We determine, through calculations with PET-OMat-S in UPET, the share of S replaced by Se at which the lattice parameter a of PtS2 (single layer) equals 3.6358 Å within 0.0080 Å. Only the settings 0, 25, 50, 75 and 100 % were available for the calculations, and any answer must be drawn from them.

The search opens with a run at 100 %, which gives 3.7571 Å. With the first run at a limit of the range and its value too high, the search could move in one direction only. It turned next to 50 %, and the result was 3.6531 Å. The direction was right, the distance not yet sufficient, so the next run at 25 % gives 3.6151 Å. No setting reached the target. The neighbouring settings 25 % and 50 % bracket 3.6358 Å, but neither result falls within the tolerance. The closer of the two is 50 %, at 3.6531 Å, and a straight line between the two results reaches the target at about 39 %.